The search concerned 14 crystals of space group P-43m. A minimum optical phonon frequency of 97.12 cm⁻¹, with a tolerance of 6.00 cm⁻¹, was to be found, and the candidates were calculated one at a time at the PET-OMat-S level with UPET 0.3.1. Values of bulk modulus from earlier calculations are collected below for all candidates.

| candidate | bulk modulus (GPa) |
|---|---|
| Mg3Ag2Te4 | 37.92 |
| ZnCd3S4 | 56.76 |
| W3SiC4 | 235.05 |
| Sc3BePS4 | 76.13 |
| Cd4TeSe3 | 41.22 |
| SiSn3C4 | 142.32 |
| Zn4TeSe3 | 51.42 |
| Ga4Sb3As | 47.20 |
| GaB3P4 | 127.95 |
| Si3C5 | 227.79 |
| Na3YMgSe4 | 36.84 |
| Al4Sb3As | 51.67 |
| Zr4Co4Sb3As | 133.63 |
| Mg4OsN4 | 127.71 |

Since, for crystals of space group P-43m, a higher bulk modulus has mostly been accompanied by a higher minimum optical phonon frequency in earlier results, candidates are chosen with this in view.

1. Cd4TeSe3 was calculated first, yielding a minimum optical phonon frequency of 40.89 cm⁻¹.
2. Since the last result was too low, a candidate with a higher bulk modulus was taken. For Sc3BePS4 (76.13 GPa), 61.76 cm⁻¹ was obtained.
3. A linear estimate from the last two results placed the target at a bulk modulus of about 135.28 GPa. The nearest candidate left was Zr4Co4Sb3As (133.63 GPa), which gave 97.75 cm⁻¹.

This crystal meets the tolerance and is recorded as the result of the search, which required three runs.